At what biaxial strain in the (110) plane does the mean nearest-neighbour distance of Cu3N (ReO3 type) come to 1.8521 Å, within 0.0010 Å? Calculations with PET-OMAD-S+D3(BJ) in UPET answer this. Results are available solely for -1.6, -0.8, 0, +0.8 and +1.6 %.

The first run, at 0 %, gives 1.8654 Å. With the current value too high, the search moves to -0.8 %, because stretching a crystal usually moves its atoms apart. This setting gives 1.8585 Å.

A linear estimate places the target at about -1.54 %. The run at the nearest setting, -1.6 %, yields 1.8518 Å. The target of 1.8521 Å is thus met within the tolerance.